To find a crystal among 8 crystals that contain aluminium with a maximum zone-centre phonon frequency without LO shift of 288 cm⁻¹ (within 20 cm⁻¹), I calculated candidates one at a time using r2SCAN in the unnamed code.

Each candidate's mean atomic mass is already available and listed here.

| candidate | mean atomic mass (u) |
|---|---|
| AlIn3Sb4 (P-43m) | 107.3 |
| Al2GaSbAs2 (P3m1) | 65.9 |
| Al3Ga2P5 (I-4m2) | 37.5 |
| AlGa2In3P6 (P31m) | 58.1 |
| InAlN2 (C2/m) | 42.5 |
| LuScAl2O6 (P-3m1) | 37.0 |
| AlWS4 (C2/m) | 56.5 |
| AlGaCu2Te4 (I-4) | 91.8 |

For crystals that contain aluminium, earlier results suggest that a higher mean atomic mass usually comes with a lower maximum zone-centre phonon frequency without LO shift, so the choice follows that trend.

For Al2GaSbAs2, the first candidate, the calculation gives 371 cm⁻¹.

To bring the value down, AlGaCu2Te4 is next, as its mean atomic mass is higher (91.8 u). The result is 303 cm⁻¹.

It falls within the tolerance, so the crystal has been found.